For AlN (wurtzite), the task is to locate the biaxial strain in the (0001) plane that gives a density of 3.289 g/cm³, with a tolerance of 0.008 g/cm³. The runs are done with PBEsol in GPAW. The calculations can only be run at the following settings: -1.2, 0, +1.2 and +2.4 %.

Our first run is at 0 %. It gives 3.231 g/cm³.

Our current result is too low. We know from physics that stretching a crystal usually lowers its density. This points to −1.2 % as the next setting, and the calculation gives 3.286 g/cm³.

This is within the tolerance of the target, so the search ends here.